The 11 crystals of space group Pmmm are searched for a formation energy of -2.3033 eV/atom, within 0.1000 eV/atom, by calculating one candidate at a time with r2SCAN in VASP 6.6.1. The table gives the mean atomic mass, already known, for every candidate.

```json
[
  {"candidate": "Hf4AlGaPt2", "mean atomic mass (u)": 150.1},
  {"candidate": "WSiO4", "mean atomic mass (u)": 46.0},
  {"candidate": "Li2Al3Ag3", "mean atomic mass (u)": 52.3},
  {"candidate": "HfTi3C2N2", "mean atomic mass (u)": 46.8},
  {"candidate": "Ge4Se3S", "mean atomic mass (u)": 69.9},
  {"candidate": "Hf3GeO8", "mean atomic mass (u)": 61.3},
  {"candidate": "NbAlCuRu", "mean atomic mass (u)": 71.1},
  {"candidate": "ZrNbO4", "mean atomic mass (u)": 41.4},
  {"candidate": "NiAuPd4Sn2", "mean atomic mass (u)": 114.8},
  {"candidate": "AgPtW3Mo3", "mean atomic mass (u)": 142.8},
  {"candidate": "HfTi2MoO8", "mean atomic mass (u)": 41.5}
]
```

Among crystals of space group Pmmm, those with a higher mean atomic mass have mostly had a higher formation energy in earlier results, and the choice of candidates follows this.

1. The search starts with NbAlCuRu, whose formation energy comes out as -0.2879 eV/atom.
2. To bring the value down, ZrNbO4 with a lower mean atomic mass (41.4 u) is calculated next: -3.2169 eV/atom.
3. By a straight line through the last two results, the target lies at a mean atomic mass of about 50.7 u. Li2Al3Ag3 (52.3 u) is nearest and yields -0.1655 eV/atom.
4. The last two results, joined by a straight line, reach the target at a mean atomic mass of about 44.7 u. Of the remaining crystals, WSiO4 with 46.0 u is closest. It gives -2.2880 eV/atom.

The value falls inside the tolerance, so the search stops with this crystal.